### Finding the pressure at which Pt2Ge (P6_3/mmc) has the mean nearest-neighbour distance we want

Take Pt2Ge (P6_3/mmc). We change its pressure until the mean nearest-neighbour distance is 2.5981 Å, within 0.0004 Å. The calculations are PBE, done in CP2K. The catch is that runs exist for 0, 5, 10 and 15 GPa and for nothing in between.

First try: 5 GPa. That gives 2.5990 Å.

The value came out too high. What we know is that pressure usually brings the atoms closer together. So 15 GPa is the sensible next step. It gives 2.5796 Å.

Between 5 GPa and 15 GPa the value crosses the target. We try 10 GPa in that range and get 2.5979 Å.

That is close enough to the target. The search took three runs.